Selection of crystals of four elements by minimum direct gap

The search seeks, among 11 crystals of four elements, one with a minimum direct gap of 1.2 eV to within 0.1 eV, calculating each candidate in turn with LDA in GPAW. The calculations use structures relaxed earlier with rev-vdW-DF2.

The candidates, with their known mean atomic mass:

```
candidate,structure,mean atomic mass (u)
GaTlBr2Cl2,C2/m,84
ZnPbSeS,P-6m2,96
HgWSO6,P-42_1m,57
HgWTeO6,P-42_1m,68
GaB2PN2,Cm,25
YGe2SbTe5,P3m1,110
ScGe2SbSe5,P3m1,79
GeSb2Te3Se,Pm,111
YGe2SbSe5,P3m1,83
AlInTeSe,P3m1,87
Mo2TeSeS2,P3m1,77
```

For crystals of four elements, earlier results indicate that the minimum direct gap mostly falls as the mean atomic mass rises: a higher mean atomic mass usually means a smaller minimum direct gap. This informs the selection.

The first candidate, YGe2SbSe5, gives a minimum direct gap of 0.7 eV. Since the value is too low, HgWSO6 follows, with its lower mean atomic mass of 57 u. The result is 1.8 eV. The last two results, joined by a straight line, point to a mean atomic mass near 71 u. Among those left, HgWTeO6 at 68 u is closest, and it gives 2.5 eV. HgWTeO6 moves the result away from the target, so more than mean atomic mass matters. To lower the result, ScGe2SbSe5, with a higher mean atomic mass of 79 u, is calculated next: 0.6 eV. From the last two results, a linear estimate gives a mean atomic mass of about 76 u. The closest candidate left is Mo2TeSeS2 (77 u), which gives 1.2 eV. This crystal is therefore the one sought, and the search ends.